Setting the density of Ru4Si3Ge (R3) through the choice of strain along [0001] under uniaxial stress

Which strain along [0001] under uniaxial stress gives Ru4Si3Ge (R3) a density of 8.500 g/cm³, within 0.009 g/cm³? Runs with MACE-MPA-0 in MACE settle it. Runs can be done only at -1.5, -0.75, 0, +0.75 and +1.5 %.

A first calculation at 0 % yields 8.594 g/cm³.

The current result is too high. Because stretching a crystal usually lowers its density, the step goes to +0.75 %. It gives 8.549 g/cm³.

The linear estimate from the last two runs is about +1.57 %, so the next run is at +1.5 %, the closest available setting: 8.504 g/cm³.

The result is close enough to 8.500 g/cm³, and the search ends here.